Suppose we need the minimum direct gap of Al2GaIn2P5 (Cm) to be 1.469 eV, within 0.010 eV. We find the biaxial strain in the (100) plane that achieves this by calculating with PBEsol in VASP at one setting after another. Only a fixed set of settings is available for the runs, namely 0, +0.75, +1.5 and +2.25 %.

At 0 %, the starting point, the calculation yields 1.608 eV. We started at the edge of the range of settings. That result was too high, which left only the settings on one side as candidates. Of these, +1.5 % came next, with a result of 1.472 eV. The value is within the tolerance, which completes the search after two runs.